Sought is the biaxial strain in the (0001) plane at which Ta5W2C7 (R-3m) has a density of 14.26 g/cm³, within 0.02 g/cm³. Calculations with PBE in the unnamed code are used. Only 0, +0.75, +1.5 and +2.25 % are supported as settings for new runs.

The first run, at +0.75 %, gives 14.49 g/cm³. It is known that stretching a crystal usually lowers its density. With the current value too high, +1.5 % was therefore chosen next, and 14.37 g/cm³ was obtained.

From a straight line through the last two results, the target is expected at about +2.19 %. The run at +2.25 %, the nearest possible, gives 14.25 g/cm³. This is within the tolerance, and the search ends.

For reference, the runs are tabulated below in the order of execution.

```
strain (%),density (g/cm³)
0.75,14.49
1.5,14.37
2.25,14.25
```